For MgC2 (rutile), the biaxial strain in the (110) plane is sought at which the density equals 2.067 g/cm³ within a tolerance of 0.004 g/cm³. The density is calculated with MACE-MPA-0 using MACE. Calculations are available only at -0.8, 0, +0.8 and +1.6 %.

Initially, a run is made at +1.6 %. It returns 2.036 g/cm³. The value obtained so far is too low. Since stretching a crystal usually lowers its density, the next setting is 0 %, which gives 2.094 g/cm³. A linear estimate from the last two runs places the target at about +0.74 %. The run is made at +0.8 %, the nearest available setting, and gives 2.065 g/cm³. The value is thus close enough to the target of 2.067 g/cm³, and the search concludes.

For reference, all runs are collected in the table below in chronological order.

```
strain (%)  density (g/cm³)
1.6                   2.036
0                     2.094
0.8                   2.065
```